The aim is to find the biaxial strain in the (100) plane at which the mean nearest-neighbour distance of NbP (Pnma) reaches 2.486 Å within 0.001 Å. Each run uses PBEsol in VASP 6.6.1. Only the settings 0, +1.2, +2.4 and +3.6 % are available for calculation.

Starting at 0 %, the result is 2.481 Å. The last result was too low. The relevant physical fact is that stretching a crystal usually moves its atoms apart. Accordingly, +2.4 % was chosen next. This run gave 2.492 Å. From a straight line through the last two results, the target lies at about +1.1 %. The next run is at +1.2 % and gives 2.486 Å. This is within the tolerance. The search is complete.